### Search over share of Cu replaced by Mn for a wanted lattice parameter a of Cu2AgPt (Pmm2)

Runs with MACE-MPA-0 in MACE were made to find the share of Cu replaced by Mn at which Cu2AgPt (Pmm2) had a lattice parameter a of 2.775 Å, within 0.001 Å. Calculations could be carried out only at 0, 6.25, 12.5 and 25 %.

The search began at 6.25 %, which gave 2.778 Å.

The value was above the target. Since one run gave no direction, a second run followed at 12.5 %, giving 2.783 Å.

A straight line through the last two runs reached the target at about 2.5 %. The nearest setting available was 0 %, which gave 2.773 Å.

The workflow stopped without success. Neither 0 % nor 6.25 %, adjacent among the available settings, gave a result within the tolerance, although the target of 2.775 Å lay between them. 0 % was the closer, giving 2.773 Å. A linear estimate put the matching setting at about 2.5 %.